## Strain along [001] under uniaxial stress as a control on the density of SiO2 (C2/c)

Using PBE in VASP, we look for the strain along [001] under uniaxial stress that brings the density of SiO2 (C2/c) to 2.21 g/cm³, within 0.01 g/cm³. Runs are available at -3, -1.5, 0, +1.5 and +3 % and at no other setting, so the answer must be one of these.

We start with 0 % and obtain 2.13 g/cm³. So far the result is too low. We know that stretching a crystal usually lowers its density. This points us to -1.5 %, and the run there gives 2.17 g/cm³. A straight line through the last two runs reaches the target at about -3.0 %. The nearest available setting is -3 %, which gives 2.21 g/cm³. With this value inside the tolerance, the search is complete after three runs.